### Transverse strain of Si9Ge (I-4m2) as a function of strain along [100] under uniaxial stress

This entry determines the strain along [100] under uniaxial stress at which the transverse strain of Si9Ge (I-4m2) reaches 0.19 %, within 0.03 %, using PBEsol calculations in VASP. Of all possible settings, only -1.6, -0.8, +0.8 and +1.6 % are covered by calculations.

The search begins at +1.6 %, with a result of −0.35 %. Given that a crystal that is stretched in one direction usually shrinks across it, and that the present result is too low, the search continues with −0.8 %. The value there is 0.17 %. The search is complete after two runs, since the result lies within the tolerance.